Out of 13 films with (10-10) faces, the aim was to find one with a maximum atomic spin moment of 1.97 μB, allowing 0.09 μB. Candidates were calculated one after another with PBEsol in GPAW 26.7.0. From earlier calculations, the density of states near the Fermi level was available for all candidates, as shown here.

| candidate | crystal structure | film | DOS within 0.2 eV of the Fermi level (states/eV per atom) |
|---|---|---|---|
| CoNi2O3(10-10) | P-3m1 | 5.0 Å | 1.061 |
| Cr3Te2S(10-10) | – | 10 Å, S at the surface | 0.654 |
| FeNi(10-10) | R-3m | 5.0 Å | 1.078 |
| CoNi(10-10) | R-3m | 4.9 Å | 1.378 |
| CrFeSb2(10-10) | P-3m1 | 13.6 Å | 0.941 |
| Mn3FeTe4(10-10) | P-3m1 | 3.5 Å | 0.799 |
| Be2Fe(10-10) | P6_3/mmc | 7.2 Å | 0.470 |
| Zr3Ti(10-10) | – | 11 Å, Ti at the surface | 1.553 |
| FeSe(10-10) | NiAs type | 12.9 Å | 1.116 |
| FeGe(10-10) | P6/mmm | 7.1 Å | 0.853 |
| Mn3BiSb2(10-10) | – | 10 Å, Bi at the surface | 0.676 |
| CoRh(10-10) | R-3m | 4.5 Å | 1.554 |
| Fe3TeSe2(10-10) | – | 10 Å, Te at the surface | 1.147 |

Among films with (10-10) faces, earlier results showed that the maximum atomic spin moment was mostly smaller where the density of states near the Fermi level was higher. The search followed this trend.

For the first candidate, Mn3BiSb2(10-10), the calculation gave 3.13 μB. Since the last result was too high, a candidate with a higher density of states near the Fermi level was taken. For Fe3TeSe2(10-10) (1.147 states/eV per atom), 1.93 μB was obtained. This crystal fell within the tolerance, so the search was complete after two runs.